In this example we ask which of 14 crystals that contain copper has a maximum zone-centre phonon frequency without LO shift of 220.0 cm⁻¹, within 7.0 cm⁻¹. The maximum zone-centre phonon frequency without LO shift is calculated for one candidate at a time, using PET-OMat-S in UPET 0.3.1. Earlier calculations have already given the mean nearest-neighbour distance of every candidate. These values are collected in the following table.

```json
[
  {"candidate": "CdCuS2 (P3m1)", "mean nearest-neighbour distance (Å)": 2.3585},
  {"candidate": "Al5Cu4Ir3 (Cmm2)", "mean nearest-neighbour distance (Å)": 2.4327},
  {"candidate": "NiCuAuPt (Pmm2)", "mean nearest-neighbour distance (Å)": 2.6462},
  {"candidate": "Ni4CuAgSn2 (P4/mmm)", "mean nearest-neighbour distance (Å)": 2.6068},
  {"candidate": "Ti2CoCu (Pm)", "mean nearest-neighbour distance (Å)": 2.5489},
  {"candidate": "NbCu (NiAs type)", "mean nearest-neighbour distance (Å)": 2.4801},
  {"candidate": "GaCu4AsO8 (I-4m2)", "mean nearest-neighbour distance (Å)": 1.8473},
  {"candidate": "CoCu3 (Pmmm)", "mean nearest-neighbour distance (Å)": 2.5026},
  {"candidate": "AlCoCu (I4mm)", "mean nearest-neighbour distance (Å)": 2.4576},
  {"candidate": "InTlCo2Cu2 (P-6m2)", "mean nearest-neighbour distance (Å)": 2.5489},
  {"candidate": "AlCu2Au (Heusler)", "mean nearest-neighbour distance (Å)": 2.6346},
  {"candidate": "CoCu2Sn (Pmmn)", "mean nearest-neighbour distance (Å)": 2.5837},
  {"candidate": "V2MnCuSe7 (C2)", "mean nearest-neighbour distance (Å)": 2.3853},
  {"candidate": "CdCu2HgS4 (P3m1)", "mean nearest-neighbour distance (Å)": 2.3723}
]
```

Within crystals that contain copper, earlier results show that the maximum zone-centre phonon frequency without LO shift is mostly lower when the mean nearest-neighbour distance is larger. This observation guides the choice that follows.

We begin with AlCoCu. Its maximum zone-centre phonon frequency without LO shift comes out as 312.0 cm⁻¹. Since the value is too high, the next candidate should have a larger mean nearest-neighbour distance. We take AlCu2Au (2.6346 Å) and find 224.5 cm⁻¹. Since the value lies within the tolerance, this is the crystal we set out to find. In total the search required two runs.